The question is which of 9 crystals that contain tin reaches a volume per atom of 16.6 Å³, give or take 0.7 Å³. Each candidate gets its own r2SCAN+rVV10 calculation in the unnamed plane-wave code. We already have the mean atomic mass for every candidate, listed below.

```
candidate  structure  mean atomic mass (u)
MgSn3O4         Amm2                    56
SnSe2      CdI2 type                    92
SnO2          rutile                    50
GeSnS3        P2_1/c                    58
SnSe2           Pa-3                    92
SnPbTe2       P4/mmm                   145
SnO2        P4_2/nmc                    50
HfSnO4        I4_1/a                    60
ZnSn3O4         Amm2                    61
```

In crystals that contain tin, the trend from earlier results is that the volume per atom is mostly larger where the mean atomic mass is higher. We'll let that guide the choice. The first candidate is SnSe2 (CdI2 type), which gives 26.3 Å³. The value being too high, the search turns to MgSn3O4, which has a lower mean atomic mass (56 u). Its calculated value is 17.1 Å³. So this is the crystal we were looking for.